The target was a volume per atom of 26.816 Å³, within 0.700 Å³, among 11 crystals of four elements. Calculations used LDA in CP2K 2026.2, one candidate at a time. Each candidate's mean atomic mass was available in advance and is tabulated here.

| candidate | structure | mean atomic mass (u) |
|---|---|---|
| Cd4TeSeS2 | Amm2 | 90 |
| Al3Ga2InN6 | Cm | 35 |
| GeSnBi2Te5 | R3m | 139 |
| Ga7As2P3N2 | Cm | 54 |
| Hg2PbTe2S | P3m1 | 149 |
| Zn6Te2SeS3 | Pmm2 | 69 |
| KYSn2O6 | Amm2 | 46 |
| AlGa2InS6 | Cm | 47 |
| Y2MgNiCu | Cmmm | 65 |
| Hg6Sn2TeSe7 | Pm | 133 |
| Cd2BiSbO6 | R3 | 65 |

Among crystals of four elements, a higher mean atomic mass had mostly gone with a larger volume per atom in earlier results. The search used this as a guide, within crystals of four elements only.

The first candidate was Ga7As2P3N2, with a calculated volume per atom of 17.517 Å³.

Below target, so the search moved to a higher mean atomic mass: Cd4TeSeS2 (90 u) gave 27.303 Å³.

With this result inside the tolerance, the crystal was identified and no further candidates were examined. The search used two runs.